**Finding a crystal with a chosen density among crystals that contain oxygen**

Calculations with N12 in VASP are used to find, among 14 crystals that contain oxygen, one whose density is 9.837 g/cm³ within 0.100 g/cm³. Candidates are taken one at a time.

The table below gives the known mean atomic mass of each candidate.

```
candidate	structure	mean atomic mass (u)
TiZn2SnO6	R3	39.3
As2SeO2	I4/mmm	52.2
Mg2ZnCdO4	R-3m	36.3
ZrO2	Pbcn	41.1
BaSiO3	cubic perovskite	42.7
TiZn2GeO6	R3	34.7
Ca3NbVO8	Cm	30.2
K2O	rutile	31.4
BeCu3O4	P-43m	33.0
MgTiO3	R3c	24.0
ZrO2	rutile	41.1
AlInAu2O4	R-3m	75.0
BaCu3O4	Cmmm	49.0
Zr2GeSnO8	I-4	41.8
```

In earlier results for crystals that contain oxygen, a higher density was mostly found where the mean atomic mass was higher. This relation, limited to crystals that contain oxygen, is used to select candidates. The search starts with Zr2GeSnO8, which gives 6.433 g/cm³. The result is below the target, which points to a crystal with a higher mean atomic mass. AlInAu2O4, whose mean atomic mass is 75.0 u, gives 9.807 g/cm³. This is the crystal sought, as its value is close enough to 9.837 g/cm³.